# Biaxial strain in its plane as a handle on the minimum direct gap of Bi5SbS9 (single layer)

Using PBE in VASP 6.6.1, we vary the biaxial strain in its plane for Bi5SbS9 (single layer) until its minimum direct gap comes to 0.945 eV, within 0.010 eV. The set of possible settings is limited to 0, +1, +2 and +3 %.

The first run, at +3 %, gives 0.874 eV. An extreme setting was used first, and the result was too low. The remaining candidates all lie on one side of it. Next is +2 %, with a result of 0.939 eV. That is close enough to the target of 0.945 eV, and the search stops.